**Search among crystals that contain aluminium for a given Young's modulus**

The 14 crystals that contain aluminium considered here are calculated one at a time with SevenNet-0 in SevenNet, until one gives a Young's modulus of 198.31 GPa within 6.00 GPa.

For each candidate, the mean nearest-neighbour distance has already been calculated. The values are as follows.

| candidate | structure | mean nearest-neighbour distance (Å) |
|---|---|---|
| Al2Ga3InAs2N4 | Cm | 2.0496 |
| ScAlSnPbO6 | R3 | 2.0457 |
| Al3InO6 | R3 | 1.9089 |
| AlIn4As5 | I-4 | 2.5844 |
| Al2GaInO6 | R32 | 1.9469 |
| Hf4AlGaC2 | P-6m2 | 2.4529 |
| AlGa3O6 | R3 | 1.9262 |
| Al2Co | P-3m1 | 2.4378 |
| Al5As3P2 | R3m | 2.4159 |
| Al5Sb2As3 | Imm2 | 2.5090 |
| Lu2ScAlO6 | R3 | 2.0155 |
| ZnAlFe2Co4 | P4/mmm | 2.4779 |
| Al3SbAs2 | I-4m2 | 2.5197 |
| Al2CoCu | Heusler | 2.5130 |

Within crystals that contain aluminium, earlier work shows that a lower Young's modulus is mostly found together with a larger mean nearest-neighbour distance, and candidates are chosen accordingly.

The first calculation, for AlIn4As5, yields 51.42 GPa. The result falls short of the target. The next candidate is therefore Lu2ScAlO6, whose mean nearest-neighbour distance is smaller at 2.0155 Å, and it yields 201.23 GPa. The result falls within the tolerance of the target, so this is the crystal being sought.